Our aim is to find the thickness of a film with (11-20) faces at which ZnO (wurtzite) has a mean nearest-neighbour distance of 1.932 Å, within 0.001 Å. To this end we carry out a series of PBE calculations in SIESTA. We should keep in mind that runs are possible only at 4.9, 6.6, 8.2 and 9.9 Å.

At 4.9 Å, the first calculation gives a value of 1.929 Å. The first run was made at one end of the range of settings, and its value came out too low. Only settings on one side of it are left to try, so we turn next to 6.6 Å, which gives 1.932 Å. Since this is within the tolerance of the target, the search ends at this point.